Locating the biaxial strain in the (11-20) plane at which Al3Sb2As (P3m1) attains a target in-plane stress

We determine the biaxial strain in the (11-20) plane at which the in-plane stress of Al3Sb2As (P3m1) reaches 3.192 GPa to within 0.300 GPa, using PBE calculations in VASP. The settings considered here are limited to -3, -1.5, +1.5 and +3 %.

The search begins at -3 %, where the value is -3.546 GPa. The present value is too low. Because more stretching needs more tensile stress, the appropriate next setting is -1.5 %, and this yields -1.749 GPa. A linear estimate from the two latest runs gives approximately +2.6 %. Running at the nearest available setting, +3 %, yields 3.119 GPa. This value meets the target within the tolerance, and no further calculations are required.